A search was made for the strain along [001] under uniaxial stress that brought the uniaxial stress of TaAgW3 (Cm) to -3.0 GPa, within 0.6 GPa, using calculations with EAM in LAMMPS 22 Jul 2025. Runs were possible only at the following settings: -2, -1, +1 and +2 %.

The initial setting was +1 %, for which 2.9 GPa was obtained. The current value was too high, and because more stretching needs more tensile stress, the search turned to the side this implied. At -2 % the result was -6.7 GPa. The last two results, joined by a straight line, pointed to roughly -0.8 %. Since -1 % was the nearest available setting, the run was made there, giving -3.2 GPa. As this was within the tolerance, the search stopped at that point.